Search among crystals that contain nitrogen for a specified formation energy

The aim is to identify which of 10 crystals that contain nitrogen has a formation energy of -0.45 eV/atom, within 0.04 eV/atom. The formation energy is calculated for one candidate at a time with HSE06 in VASP.

The following values of mean nearest-neighbour distance were taken from earlier calculations on the candidates.

| candidate | mean nearest-neighbour distance (Å) |
|---|---|
| Na4PC4N3 (Fmm2) | 1.6960 |
| Ga2B3N5 (Cm) | 1.6340 |
| SrCa2PN (P4/mmm) | 2.5924 |
| Si3CN4 (Pm) | 1.6291 |
| Zn4PC4N7 (P1) | 1.4422 |
| Al5Ga3P4N4 (P1) | 2.0297 |
| CaHfN2 (P4/nmm) | 2.1087 |
| Sc3Ga5N8 (I-4m2) | 1.9866 |
| Sn3N4 (P6_3/m) | 2.0240 |
| Ca2MgAsN (P4/mmm) | 2.4308 |

For crystals that contain nitrogen, earlier results indicate that the formation energy is mostly lower where the mean nearest-neighbour distance is larger. The candidates are chosen on this basis.

Starting with Ga2B3N5, a value of -0.74 eV/atom was obtained. Being below the target, the result points to a smaller mean nearest-neighbour distance. For Zn4PC4N7 (mean nearest-neighbour distance 1.4422 Å), the calculation gave -0.03 eV/atom. A straight line through the last two results put the target at a mean nearest-neighbour distance of about 1.5557 Å. Of the remaining candidates, Si3CN4 came nearest (1.6291 Å) and gave -0.45 eV/atom. With this result inside the tolerance, the search among the crystals was concluded after three runs.